The aim is to find the biaxial strain in the (001) plane at which Ge2SnO6 (C2/c) has a minimum direct gap of 4.12 eV, to within 0.01 eV. Calculations use HSE06@PBE in GPAW 26.7.0. All crystals entered the calculations in structures previously relaxed with PBEsol. We can run the calculation at -0.5, 0, +0.5 and +1 %, but not at any other setting.

The search begins at -0.5 %, which gives 4.22 eV. Run one was made at the edge of the available settings. Its value was too high, which leaves settings on one side only. Setting 0 % comes next and gives 4.17 eV.

Drawing a straight line through the last two points gives about +0.50 %. The nearest setting we can use, +0.5 %, yields 4.12 eV. That meets the target of 4.12 eV within the tolerance. The search ends after three runs.